For Ga3AsPN (Cm), we are looking for the biaxial strain in the (001) plane that gives a mean nearest-neighbour distance of 2.1052 Å within 0.0010 Å. Each run is a PET-MAD-S 1.6 calculation in UPET 0.3.1. The available settings are -2, -1, 0, +1 and +2 %, and nothing in between can be run.

We started at +1 % and got 2.1272 Å. So far the result is too high. Since stretching a crystal usually moves its atoms apart, we moved to 0 % next, and that gave 2.1200 Å. Drawing a straight line through the last two results puts the target near −2.1 %. We ran the closest available setting, −2 %, and got 2.1048 Å. That result falls inside the tolerance, which completes the search.